## Search over strain along [100] under uniaxial stress for a target volume per atom in NbW3SeS7 (Cm)

Calculations with GFN1-xTB in tblite 0.8.0 were used to establish at which strain along [100] under uniaxial stress the volume per atom of NbW3SeS7 (Cm) comes to 16.92 Å³, with a tolerance of 0.02 Å³. Of all conceivable settings, runs are possible only at -2, -1, 0, +1 and +2 %.

An initial calculation at 0 % resulted in 17.02 Å³.

Because stretching a crystal usually gives it more volume, a result that is too high indicates on which side the next setting lies. -2 % was therefore run, giving 16.84 Å³.

Joining the last two results by a straight line puts the target at roughly -1.1 %. At -1 %, the nearest available setting, the result was 16.92 Å³.

With this result inside the tolerance, the search was concluded after three runs.